The aim here is to find the pressure at which Ga3AlAs4 (Amm2) has a minimum direct gap of 1.355 eV, within 0.030 eV. The minimum direct gap was calculated with G0W0@PBE in VASP. Before these calculations, the structures were relaxed with a different method, PBE. The setting can take only the values 0, 2, 4, 6 and 8 GPa, and no other values were available for the calculations.

We started at 0 GPa, which gives 1.121 eV.

Because the first run was made at an extreme setting and its value came out too low, the search can move in one direction only. With 4 GPa, the result is 1.562 eV.

The linear estimate based on the last two runs is about 2.1 GPa. At 2 GPa, the nearest setting available, the result is 1.354 eV.

The result falls within the tolerance, which completes the search after three runs.

For reference, every run discussed so far is collected in the following table in the order it was made.

| pressure (GPa) | minimum direct gap (eV) |
|---|---|
| 0 | 1.121 |
| 4 | 1.562 |
| 2 | 1.354 |